**Finding the thickness of a film with (110) faces that gives ZnO (zinc blende) a chosen electron affinity**

The aim is to find the thickness of a film with (110) faces at which the electron affinity of ZnO (zinc blende) reaches 4.4 eV, within 0.1 eV. Calculations with PBEsol in VASP answer this. The calculations are available only at the following settings: 4.8, 6.4, 8.1 and 9.7 Å.

The first run, at 9.7 Å, gives 4.9 eV. The first run was made at an extreme setting. Its result was too high. This left only the settings on one side as candidates. The next choice was 6.4 Å, which gave 4.7 eV.

The result moved toward the target without reaching it. A run further along, at 4.8 Å, gives 4.4 eV. This result lies within the tolerance, so the search ends here.